Using WC in FLEUR, candidates from 13 crystals that contain gallium are calculated in turn to find an effective hole mass of 0.120 mₑ, within 0.020 mₑ. Before these runs, all structures were relaxed using PBEsol.

The candidates, with band gap as known from earlier calculations:

```
candidate     structure  band gap (eV)
AlGa4As5            I-4          0.586
Sc6GaInN8          C2/m          0.586
LiGaC      half-Heusler          0.949
Sc2AlGaN4          Pmmm          0.492
AlGa2As2P         I-4m2          1.220
ScAl2GaN4          P3m1          2.907
GaN         zinc blende          1.695
Al2GaN3            Immm          2.637
Sc2GaN3            Immm          0.796
YGaN2               R3m          1.070
Ga2AsP            P-4m2          0.998
AlGa2BN4          P-42m          2.868
Ga3SbP2           I-4m2          0.413
```

The choice follows earlier results for crystals that contain gallium: those with a larger band gap mostly have a larger effective hole mass as well. First candidate: Sc2AlGaN4, with an effective hole mass of 0.290 mₑ. That is too high, so the next candidate should have a smaller band gap: Ga3SbP2, with 0.413 eV, which gives 0.116 mₑ. This is the crystal sought, and the search ends.